At which biaxial strain in the (10-10) plane does the mean nearest-neighbour distance of Al3InO6 (R3) come to 1.9007 Å, within 0.0007 Å? I tried to answer this with MACE-MPA-0 calculations in MACE. The settings available to me were limited to -0.75, 0, +0.75 and +1.5 %.

I began with 0 %, which gives 1.9084 Å. So far the value was too high. It is well established that stretching a crystal usually moves its atoms apart, so the next setting to try was -0.75 %, and it gave 1.9009 Å. This falls within the tolerance, and I stopped there.